The surface energy of 13 films with (11-20) faces is to be calculated with PET-OMAD-S in UPET 0.3.1, one candidate at a time, until one meets 0.72 J/m² within 0.08 J/m².

The candidates and their mean nearest-neighbour distances, known from earlier calculations, are listed below.

```
candidate         crystal structure   film  mean nearest-neighbour distance (Å)
Al2B3As5(11-20)                 R3m  3.6 Å                                 2.07
TiTa2NbC4(11-20)                R3m  4.7 Å                                 2.14
Al2SbAs(11-20)                  R3m  8.5 Å                                 2.50
AlGaSbP(11-20)                  R3m  6.1 Å                                 2.41
Ge2SnPb(11-20)                  R3m  8.9 Å                                 2.69
HfWN2(11-20)                  P-6m2  8.7 Å                                 2.11
ZrTe(11-20)               NiAs type  7.5 Å                                 2.82
Al3CuPt(11-20)                 P3m1  8.5 Å                                 2.48
KSn2AsBr2(11-20)              P-6m2  6.3 Å                                 2.93
BiSb3(11-20)                    R3m  8.7 Å                                 2.92
In2SbP(11-20)                   R3m  8.9 Å                                 2.61
NbSiC2(11-20)                P6_3mc  8.0 Å                                 1.90
Y2ScAlN4(11-20)                 R3m  6.5 Å                                 2.06
```

Among films with (11-20) faces, a larger mean nearest-neighbour distance has mostly gone with a lower surface energy in earlier results, which helped direct the search.

We begin with HfWN2(11-20), which gives 2.40 J/m². With the result too high, the search moves to Ge2SnPb(11-20), whose mean nearest-neighbour distance of 2.69 Å is larger, and obtains 0.67 J/m². This is the crystal that was sought, and the search ends here.